The goal is to find which of 12 crystals that contain lithium has a formation energy of −1.8536 eV/atom, within 0.1000 eV/atom. The formation energy is calculated with PBE in CP2K, one candidate at a time.

The table below lists the volume per atom of each candidate. These values come from earlier calculations.

\begin{tabular}{lr}
\hline
candidate & volume per atom (Å³) \\
\hline
Sr2LiReO6 (Fm-3m) & 12.6 \\
LiGaAg2 (Heusler) & 16.2 \\
LiTaO3 (R3c) & 10.8 \\
Li3SbTe4 (I-42m) & 32.3 \\
LiZr2SbO6 (P4/mmm) & 14.1 \\
Li2CO3 (C2/m) & 9.5 \\
LiYTe2 (R3m) & 37.4 \\
Na5Li3HfO6 (R3) & 12.2 \\
Li2HIO (Pnma) & 19.9 \\
LiGa2Ge (Heusler) & 18.5 \\
NaLiO (Pnma) & 10.5 \\
LiTaO3 (R-3) & 11.4 \\
\hline
\end{tabular}

The choice of candidate follows earlier results. For crystals that contain lithium, the volume per atom and the formation energy mostly rise together.

First, NaLiO is calculated. The result is −1.4781 eV/atom.

Since the value is too high, the search moves to a smaller volume per atom. The next candidate is Li2CO3, with 9.5 Å³. It gives −1.8002 eV/atom.

The result lies within the tolerance. This crystal is the answer, found after two runs.